For Co4Si3Ge (P2_1), we look for the pressure at which the lattice parameter c comes to 6.262 Å within 0.004 Å. All runs use r2SCAN and are done in the unnamed code. Runs can be done at 0, 2.5, 5, 7.5 and 10 GPa, but not at any setting in between or beyond.

At 0 GPa, the first result is 6.284 Å. Physics helps here: pressure usually shortens the lattice parameters. As the current value is too high, we move to 5 GPa. The result is 6.241 Å. From a straight line through the two latest results, the target should be reached at about 2.6 GPa. Running at 2.5 GPa, the nearest option, gives 6.262 Å. This lies within the tolerance, and we stop here after three runs.